# Determination of the biaxial strain in the (111) plane at which InAs (rock salt) attains a prescribed maximum zone-centre phonon frequency without LO shift

This problem asks for the biaxial strain in the (111) plane that brings the maximum zone-centre phonon frequency without LO shift of InAs (rock salt) to 126.40 cm⁻¹, within 0.50 cm⁻¹. Each run is an LDA calculation in CP2K. Only the settings -0.8, 0, +0.8 and +1.6 % are available for the runs.

A first run is made at +1.6 %. It gives 123.18 cm⁻¹. The first run, at the extreme setting, gave a value that was too low, which leaves only one direction open. The run at 0 % comes next and yields 127.67 cm⁻¹. Taking the last two runs and assuming a straight line, the target is expected near +0.45 %. The nearest possible setting is +0.8 %, and it gives 125.42 cm⁻¹. The target of 126.40 cm⁻¹ lies between the results for 0 % and +0.8 %, which are neighbouring settings, but neither result is within the tolerance. The closer of the two is +0.8 %, with 125.42 cm⁻¹. A straight line between the two results reaches the target at about +0.45 %.